### A search among crystals of space group P4/mmm for a specified elastic constant C33

Among 15 crystals of space group P4/mmm, a crystal with an elastic constant C33 of 341 GPa, within 20 GPa, is sought. The candidates are calculated individually with r2SCAN in GPAW.

The table below lists the mean nearest-neighbour distance of each candidate, taken from previous calculations.

| candidate | mean nearest-neighbour distance (Å) |
|---|---|
| NbRu | 2.746 |
| GeSnSe2 | 2.912 |
| TaNbSi2 | 2.568 |
| ZrAl | 2.991 |
| K2IBr | 3.437 |
| NaPb | 3.330 |
| CsZn4AsP2 | 2.595 |
| MnGa2 | 2.525 |
| HfTaB2 | 2.348 |
| NbCoRu2 | 2.682 |
| CoRu2W | 2.652 |
| HfIr | 2.840 |
| ZrTaC2 | 2.278 |
| MgAl | 2.975 |
| HfTaC2 | 2.268 |

Earlier results for crystals of space group P4/mmm show that those with a larger mean nearest-neighbour distance mostly have a lower elastic constant C33. This relation guides the choice of the next candidate.

The search starts with ZrTaC2, and the result is 605 GPa. The result is too high, so a crystal with a larger mean nearest-neighbour distance is taken next: NbRu, with a mean nearest-neighbour distance of 2.746 Å. It gives 346 GPa. This candidate satisfies the target within the tolerance, which completes the search after two runs.